At which biaxial strain in its plane does the band gap of ZrPI (single layer) reach 1.77 eV, within 0.01 eV? Calculations with LDA in CP2K answer this. The calculations can be done at 0, +1, +2 and +3 % only.

The first run, at 0 %, gives 1.60 eV. The search started from an extreme setting. That run gave a value that was too low. All remaining settings therefore lie on one side. The next choice was +2 %, which gave 1.77 eV. The search ends here. The setting +2 % gives 1.77 eV, which meets the target.